# Tuning the strain normal to the plane of PdPtIr2Si4 (Pm) by biaxial strain in the (001) plane

At which biaxial strain in the (001) plane does the strain normal to the plane of PdPtIr2Si4 (Pm) come to -0.685 %, within 0.100 %? The question is addressed by calculations with r2SCAN, carried out in VASP. Because the runs were restricted to -1.6, -0.8, +0.8 and +1.6 %, intermediate settings are not considered here.

Starting at +1.6 %, the calculation returns -1.323 %.

It is known that a crystal that is stretched in a plane usually gets thinner across it. With the current value too low, the search therefore continues at -0.8 %, where the result is 0.658 %.

A straight line through the last two runs reaches the target at about +0.83 %. The nearest available setting is +0.8 %, which gives -0.675 %.

The result is close enough to the target value of -0.685 %, so the search ends after three runs.